Finding a crystal with a given maximum instantaneous d-shell moment among crystals that contain vanadium

The goal is a maximum instantaneous d-shell moment of 2.09 μB, within 0.03 μB. The candidates are 14 crystals that contain vanadium. We compute them one by one using PBEsol+DMFT in w2dynamics 1.1.5 on the bands of Quantum ESPRESSO 7.5. Before these calculations, the crystal structures had been relaxed. The method for that was r2SCAN+D3(BJ). The calculations assume a paramagnet at 600 K. The table below lists the maximum lasting d-shell moment for each candidate. These values come from earlier calculations.

| candidate | structure | max. lasting moment of a d shell (μB) |
|---|---|---|
| VSn3Se8 | P-3m1 | 1.35 |
| VSnSe4 | P2/m | 1.01 |
| V3SnSe8 | P-3m1 | 0.90 |
| VSb2S6 | R3 | 0.36 |
| VS2 | P6_3/mmc | 0.48 |
| VS6N2 | R3 | 0.15 |
| Hf2VTe2S4 | C2/m | 1.75 |
| VPtTe4 | P2/m | 2.03 |
| Ti2VTe2S4 | C2/m | 1.99 |
| V2WSe4S2 | P3m1 | 0.55 |
| VPt2Te3Se3 | P3m1 | 2.10 |
| ZrHfV2Se8 | C2/m | 1.11 |
| V2Se | P4/nmm | 0.26 |
| V2O5 | P2_1/m | 0.06 |

Here is a rule of thumb for crystals that contain vanadium. When the maximum lasting d-shell moment is larger, the maximum instantaneous d-shell moment is mostly larger, too. Earlier results support this, and we use it to choose. The search begins with VPt2Te3Se3. Its maximum instantaneous d-shell moment is 2.57 μB. The value is above the target. Next comes a crystal with a smaller maximum lasting d-shell moment: VSnSe4, at 1.01 μB. Its result is 2.01 μB. Use the last two results for a linear estimate. It gives a maximum lasting d-shell moment near 1.17 μB. The best match left is ZrHfV2Se8, at 1.11 μB, which gives 2.03 μB. The value is below the target. Next comes a crystal with a larger maximum lasting d-shell moment: VSn3Se8, at 1.35 μB. Its result is 2.10 μB. This is close enough to 2.09 μB. So this crystal is the one we wanted.